## In search of the right isotropic strain: the volume per atom of TiOs (CsCl type)

At which isotropic strain does the volume per atom of TiOs (CsCl type) reach 13.57 Å³, within 0.10 Å³? Calculations with PBEsol in the unnamed code are used to answer this question. Within this study, a crystal can be computed at -1.7, -0.96, 0 and +3.49 % only.

An initial run is made at -0.96 %, and it gives 13.94 Å³. It is well established that a stretched lattice has more volume per atom. As the current result was too high, the setting -1.7 % was the sensible next choice, and it returned 13.63 Å³. The value is acceptably close to 13.57 Å³, and no further runs are required.